Which of 15 crystals that contain indium has a minimum direct gap of 2.23 eV, within 0.08 eV? To find out, the minimum direct gap is calculated with r2SCAN+D3(BJ) in the unnamed plane-wave code for one candidate at a time.

For each candidate, the volume per atom is already known from earlier calculations, and we list it below.

```
candidate	volume per atom (Å³)
In2SeS (R3m)	27.926
InBiTe3 (R3m)	33.185
Al2GaInN4 (P-42m)	11.716
In4Se3S3 (P2/m)	24.295
In2S3 (Cmc2_1)	23.805
Ga3InSe4 (P2_1/m)	25.791
GaInTeSe (P-6m2)	30.075
Al3Ga2InN6 (P31m)	11.409
Al3Ga2InP6 (P31m)	20.954
GaIn3O6 (R3)	11.797
AlIn3N4 (Pm)	14.024
GaIn3Se3S (P3m1)	27.550
GaInO3 (R-3)	11.042
In7As6P (R3)	27.675
LiIn2AgTe4 (I-4)	32.976
```

The search is guided by a trend seen in earlier results for crystals that contain indium, namely that those with a larger volume per atom mostly have a smaller minimum direct gap.

We begin with Al3Ga2InN6, whose minimum direct gap comes out at 2.68 eV. Too high. Following the rule of thumb, we move to a larger volume per atom and calculate AlIn3N4 (14.024 Å³), which gives 0.76 eV. If the value changed linearly with the volume per atom, the target would lie at about 12.022 Å³. Of the candidates still open, GaIn3O6 (11.797 Å³) is the closest, and it gives 2.20 eV. This crystal therefore meets the target of 2.23 eV within the tolerance, and the search ends after three runs.